## Which of the crystals that contain sodium has the wanted band gap

Below, 10 crystals that contain sodium are examined one at a time until one has a band gap within 0.20 eV of 1.02 eV. Each band gap is calculated with SCAN in VASP. All crystal structures were first relaxed with r2SCAN, and the calculations were then done on those structures. The following table lists the known mean atomic mass of each candidate.

<table>
<tr><th>candidate</th><th>structure</th><th>mean atomic mass (u)</th></tr>
<tr><td>NaLuRhSb</td><td>P-43m</td><td>106</td></tr>
<tr><td>Na3YCl6</td><td>R-3</td><td>37</td></tr>
<tr><td>NaReO4</td><td>I4_1/a</td><td>46</td></tr>
<tr><td>K3NaCrCl6</td><td>R-3m</td><td>37</td></tr>
<tr><td>NaNbO3</td><td>C2/c</td><td>33</td></tr>
<tr><td>Na2PtC2</td><td>P-3m1</td><td>53</td></tr>
<tr><td>K3NaSe2O8</td><td>P-3m1</td><td>30</td></tr>
<tr><td>Na4OsSN2</td><td>P4/mmm</td><td>43</td></tr>
<tr><td>Na3Sb</td><td>P6_3/mmc</td><td>48</td></tr>
<tr><td>Na3Sb</td><td>Pmm2</td><td>48</td></tr>
</table>

We rely on a trend seen in earlier results for crystals that contain sodium. Those with a higher mean atomic mass mostly have a smaller band gap.

The search begins with K3NaSe2O8, and the result is 4.51 eV. The result lies above the target, so the search moves to a higher mean atomic mass. Na2PtC2, at 53 u, gives 0.42 eV. Since the value falls short of the target, Na3Sb (P6_3/mmc) was taken next because of its lower mean atomic mass of 48 u. The result is 0.93 eV. This crystal meets the target of 1.02 eV, and the search stops after three runs.